I looked for one of 10 crystals that contain scandium with a band gap of 2.904 eV within 0.080 eV, calculating the candidates one by one with LDA in SIESTA 5.4.2.

Earlier calculations already give us the formation energy for every candidate, listed here:

```
candidate,structure,formation energy (eV/atom)
Sc3NiC4,Immm,-0.57
ScTiN2,R-3m,-2.57
ScAlInN3,P3m1,-1.42
ScAuTeS,R3m,-0.74
Li5ScTeN2,P4/mmm,-0.98
Sc3AlB2N6,Cm,-1.60
ScNbSi2O8,I-4m2,-3.33
Y3Sc3InN7,R3m,-2.09
ScCuSe2,I-42d,-0.91
Sc3Al2InN6,P3m1,-1.68
```

Within crystals that contain scandium, earlier results point to a smaller band gap for those with a higher formation energy in most cases, so I used that as a guide. I started with Sc3Al2InN6, which came out at 1.905 eV. Too low, so I moved to a crystal with a lower formation energy, namely Y3Sc3InN7 (−2.09 eV/atom), which gave 0.217 eV. With Y3Sc3InN7 the search went backwards, despite the rule of thumb, so the formation energy evidently isn't everything. Since the result is below the target, I picked ScNbSi2O8, whose formation energy is lower, at −3.33 eV/atom. It came out at 2.924 eV. So this is the crystal in question, and the search ended after three runs.